**Screening crystals of space group R-3m by mean nearest-neighbour distance**

Among 13 crystals of space group R-3m, we search for a mean nearest-neighbour distance of 2.8696 Å, with a tolerance of 0.0300 Å. The mean nearest-neighbour distance is calculated for one candidate after another, with r2SCAN in VASP. The following table lists the mean atomic mass of the candidates, which is already known.

\begin{tabular}{lr}
\hline
candidate & mean atomic mass (u) \\
\hline
MgZn4O5 & 36.6 \\
RbLuS2 & 81.1 \\
PtRh & 149.0 \\
SrCu4As2 & 70.2 \\
NaNbN2 & 36.0 \\
HfSiO4 & 45.1 \\
Hf2Ti2CN3 & 63.3 \\
TiGe & 60.2 \\
Ge4SnSe3S2 & 71.0 \\
ZrHfH4 & 45.6 \\
LaNi2Si & 71.1 \\
AgAu & 152.4 \\
TiNb2C & 61.4 \\
\hline
\end{tabular}

I used a trend from earlier results for crystals of space group R-3m. In these, a higher mean atomic mass mostly comes with a larger mean nearest-neighbour distance.

1. The first candidate is MgZn4O5. Its mean nearest-neighbour distance comes out as 2.1241 Å.
2. This is too low. So we pick a crystal with a higher mean atomic mass: PtRh, with 149.0 u. It gives 2.7353 Å.
3. That value is too low. We move to a higher mean atomic mass and take AgAu, whose mean atomic mass is 152.4 u. The result is 2.8970 Å.

This result is within the tolerance, so the search is over. This is the crystal we wanted.